Setting the share of O replaced by N for a target lattice parameter c in CuO (P4_2/mmc)

We look for the share of O replaced by N that gives CuO (P4_2/mmc) a lattice parameter c of 5.171 Å, within 0.002 Å, using MACE-MPA-0 calculations in MACE 0.3.16. The available runs cover 0, 6.25, 12.5 and 25 % and nothing in between.

The search opens at 25 %, where the result is 5.148 Å.

With the first run at an extreme setting already falling short, the search can move in one direction only. It continues with 12.5 % and obtains 5.161 Å.

Treating the change between the last two runs as linear, we expect the target near 2.9 %. The run at 0 %, the nearest available, gives 5.185 Å.

A linear estimate based on the last two runs lands at about 7.3 %, so the next run uses 6.25 %, the nearest available setting. It gives 5.170 Å.

This result falls inside the tolerance, and the search stops here.